The question was which biaxial strain in the (100) plane brings the density of Si5Ge3C4 (Pm) to 4.06 g/cm³, give or take 0.01 g/cm³. I answered it with r2SCAN runs in GPAW 26.7.0. Keep in mind that the settings are limited to -1.6, -0.8, 0, +0.8 and +1.6 %.

I began with a run at -1.6 %. It came out at 4.20 g/cm³. The value so far is too high. We know that stretching a crystal usually lowers its density. So I tried 0 % next. It gives 4.12 g/cm³. The last step moved toward the target without reaching it. A run further along, at +0.8 %, gave 4.09 g/cm³. A straight line through the two latest results hits the target near +1.60 %. The nearest setting is +1.6 %, and there the result was 4.05 g/cm³. This lies within the tolerance of the target. The search took four runs.